At which biaxial strain in its plane does the band gap of Sn2CO2 (single layer) reach 2.069 eV, within 0.007 eV? We answer this with a series of HSE06@PBE calculations in GPAW 26.7.0. The crystal structures used here had been relaxed beforehand with a different method, PBEsol. Runs were possible at 0, +1.5, +3 and +6 % and at no other settings, which limits the question to these points.

The first run, at +1.5 %, gives 2.104 eV. Since the value is too high and one point gives no direction, we try +3 % next, which yields 2.071 eV. The value is therefore acceptable, and the search concludes after two runs in total.